A survey of crystals that contain silicon for a prescribed effective hole mass

Which of 12 crystals that contain silicon has an effective hole mass of 0.707 mₑ, to within 0.050 mₑ? To answer this, the effective hole mass is calculated with r2SCAN in the unnamed plane-wave code for one candidate at a time.

The table below lists the minimum direct gap of each candidate, taken from earlier calculations.

```
candidate     structure  minimum direct gap (eV)
MgSiO3              R3c                     6.52
Si4GeSn            P3m1                     0.54
HfSiC2           P6_3mc                     1.39
HfSiO4            P-3m1                     4.36
HfSi4C5            P3m1                     1.36
CdCuAgSiS4          I-4                     1.27
Cs3La3Si2Br4         Cc                     0.88
Ca3SiSe            Imma                     0.71
HfSi3C4            P3m1                     1.48
ZrHfSi2O8         I-4m2                     5.66
Si3SnC4           P-43m                     2.09
ZnSiPbSe4           I-4                     1.69
```

In earlier results for crystals that contain silicon, the minimum direct gap and the effective hole mass mostly rise together, those with a larger minimum direct gap having a larger effective hole mass. This serves as a guide to the choice.

Cs3La3Si2Br4 is calculated first and gives 1.812 mₑ. Since the value exceeds the target, the next candidate should have a smaller minimum direct gap. The choice falls on Si4GeSn (0.54 eV), which gives 0.171 mₑ. To raise the result, the search moves to a larger minimum direct gap, selecting Ca3SiSe (0.71 eV). The value obtained is 0.683 mₑ. This crystal is therefore the one sought, and the search ends.